We looked among 10 crystals that contain oxygen for one whose minimum direct gap came to 2.2 eV, within 0.1 eV, calculating one candidate after another with PBEsol+SOC in VASP. The atomic positions and cells came from an earlier relaxation with HSE06. Before the search, the mean atomic mass was on hand for all candidates:

| candidate | mean atomic mass (u) |
|---|---|
| ZnSnO3 (R-3) | 46 |
| Ga2O3 (R-3c) | 37 |
| Al2O3 (R-3c) | 20 |
| BaSr3O4 (Pm-3m) | 58 |
| Sr3CaO4 (Pm-3m) | 46 |
| Sr3PbO4 (Pm-3m) | 67 |
| In2O3 (R-3c) | 56 |
| La2AlInO6 (R-3) | 52 |
| MgSnO3 (R-3) | 38 |
| BiFeO3 (R3c) | 63 |

Previous calculations on crystals that contain oxygen had shown a tendency for the minimum direct gap to be smaller when the mean atomic mass was higher. That tendency guided which candidate came next. Sr3PbO4 was calculated first. Its minimum direct gap came to 0.5 eV. The value was too low, pointing to a lower mean atomic mass. The next candidate, La2AlInO6 with 52 u, gave 4.3 eV. A linear estimate from the last two results pointed to a mean atomic mass of roughly 60 u. The closest candidate left was BaSr3O4 (58 u), which gave 2.2 eV. This was the crystal in question, since its value lay within the tolerance of the target.